Search over 11 crystals that contain fluorine for a volume per atom of 12.39 Å³, within 0.60 Å³. Method: PET-MAD-S 1.6. Program: UPET. One candidate per run. The mean atomic mass is known for all candidates and is given here.

```
candidate  structure  mean atomic mass (u)
Nb2F            Fmmm                  68.3
K2PbClF6       Fm-3m                  43.5
CaZnF4        I4_1/a                  30.2
InCuNF          P3m1                  52.8
Sb2AsPF         C2/m                  73.7
NaSbF4          R-3m                  36.8
BiClF2        P4/mmm                  70.6
La2BiClF2       P4mm                  93.4
SnF3           Fm-3m                  43.9
HfGaN2F        P-6m2                  59.0
CsTlBrF2        Imm2                  91.0
```

Among crystals that contain fluorine, those with a higher mean atomic mass mostly have a larger volume per atom. The search uses this.

1. The first candidate is NaSbF4. Its volume per atom is 14.13 Å³.
2. That is too high. So the next candidate has a lower mean atomic mass: CaZnF4, with 30.2 u. It gives 12.68 Å³.

This is the one that was looked for, with the target of 12.39 Å³ met.